### Locating the strain along [100] under uniaxial stress at which CaFe2AsP (I4mm) attains a prescribed mean nearest-neighbour distance

Calculations with PBEsol in VASP are used to determine the strain along [100] under uniaxial stress at which CaFe2AsP (I4mm) attains a mean nearest-neighbour distance of 2.366 Å, to within 0.001 Å. The calculations, however, can be carried out only at the settings -3, -2, -1 and 0 %, and the answer must therefore be sought among these values.

Starting at 0 %, one obtains 2.370 Å.

It is known that stretching a crystal usually moves its atoms apart. With the current value too high, this fixes the side on which the search must continue, and the run with -2 % returned 2.358 Å.

A linear estimate from the last two results places the target at about -0.7 %, so the next run is made at -1 %, the closest setting available, and gives 2.364 Å.

With -1 % and 0 % adjacent among the available settings and their results lying on opposite sides of 2.366 Å, no setting remains that could satisfy the tolerance. The nearest result, 2.364 Å, comes from -1 %. A linear estimate between the two suggests that the target would be met at about -0.7 %.